The search covers 12 crystals of space group R-3m that contain tellurium, looking for a Debye temperature of 123.85 K with a tolerance of 5.00 K. Each candidate is calculated separately with SevenNet-0 in SevenNet. The following table collects the mean nearest-neighbour distance of each candidate from earlier calculations.

\begin{tabular}{lr}
\hline
candidate & mean nearest-neighbour distance (Å) \\
\hline
TiSn3Te8 & 2.855 \\
CuAsTe2 & 2.823 \\
In2TeS & 2.962 \\
Co3Sn2Te2 & 2.542 \\
TlBiTe2 & 3.253 \\
NaCrTe2 & 2.900 \\
Pb2TeSe & 3.168 \\
Eu2TeSe & 3.152 \\
MnCuTe2 & 2.775 \\
CuBiTe2 & 2.928 \\
NaBiTe2 & 3.203 \\
GdScTe2 & 2.977 \\
\hline
\end{tabular}

Earlier results for crystals of space group R-3m that contain tellurium show that those with a larger mean nearest-neighbour distance mostly have a lower Debye temperature, and this guides the choice of candidates.

The search opens with MnCuTe2, at 221.90 K. This is too high, so a crystal with a larger mean nearest-neighbour distance is next: Eu2TeSe, with 3.152 Å. It gives 183.59 K. Since the result exceeds the target, the next choice is TlBiTe2, whose mean nearest-neighbour distance of 3.253 Å is larger. It yields 126.97 K. This crystal meets the target of 123.85 K, so the search ends after three runs.